# Searching films with (010) faces for a given electron affinity

The aim is to find, among 13 films with (010) faces, a crystal with an electron affinity of 3.437 eV within 0.100 eV. Candidates are calculated one after another with PBEsol in VASP 6.6.1. For each candidate, the band gap is already available from earlier calculations.

```
candidate	crystal structure	film	band gap (eV)
Ge3Sn(010)	P2_1/m	4.1 Å, H-capped	2.41
KSeCN(010)	Pbcm	10.0 Å	3.66
SiGe(010)	Imm2	7.9 Å, H-capped	1.04
AlGa3As2P2(010)	Cm	5.9 Å	0.24
CsHClF(010)	Ima2	6.9 Å	5.14
TaVCdO6(010)	Cm	7.4 Å	2.39
Y2Hf2O7(010)	C2/m	9.4 Å	3.58
AlGaS3(010)	Cc	9.6 Å	2.07
PdSeS(010)	P2_1/c	5.8 Å	0.53
Zn2SiO4(010)	Pbam	14.1 Å	1.94
ScAlN2(010)	Pmmn	8.7 Å	1.02
ZrO2(010)	P2_1/c	5.2 Å	2.25
CdBiS2Br(010)	C2/m	4.0 Å	2.32
```

Earlier results for films with (010) faces show that those with a larger band gap mostly have a smaller electron affinity. This guides the choice of candidates.

Calculating Y2Hf2O7(010) first gives an electron affinity of 2.208 eV.

Too low. A smaller band gap should help, so ZrO2(010) (2.25 eV) comes next and yields 1.581 eV.

Contrary to the rule of thumb, ZrO2(010) took the value further from the target. The band gap is clearly not all that counts, and the search continues. To bring the value up, the search moves to a smaller band gap. With 0.24 eV, AlGa3As2P2(010) is chosen, and it gives 5.040 eV.

Next comes SiGe(010), whose band gap of 1.04 eV is closest to the linear estimate of 1.17 eV. Its result is 3.492 eV.

With this result, the search has found its crystal after four runs.